The pressure at which the lattice parameter a of MgAuSn (half-Heusler) reaches 6.338 Å, within 0.007 Å, was determined from PBEsol calculations performed with GPAW 26.7.0. The available settings are restricted to 0, 1.5, 3, 4.5 and 6 GPa.

At 0 GPa, a value of 6.417 Å was obtained.

The value obtained so far was too high. Since pressure usually shortens the lattice parameters, the search moved to 3 GPa, which gave 6.343 Å.

With this value, the target is reproduced within the tolerance, and the search was terminated.